At which biaxial strain in the (001) plane does the mean nearest-neighbour distance of Si2CN4 (Aea2) reach 1.489 Å, within 0.001 Å? PET-MAD-S 1.6 calculations in UPET 0.3.1 answer this. The answer is limited to the computed settings, which are -2.4, -1.2, 0, +1.2 and +2.4 %.

The first run, at -2.4 %, gives 1.481 Å. The last result is too low. As stretching a crystal usually moves its atoms apart, the next candidate is 0 %, whose run gives 1.489 Å. This is within the tolerance of the target, and the search ends after two runs.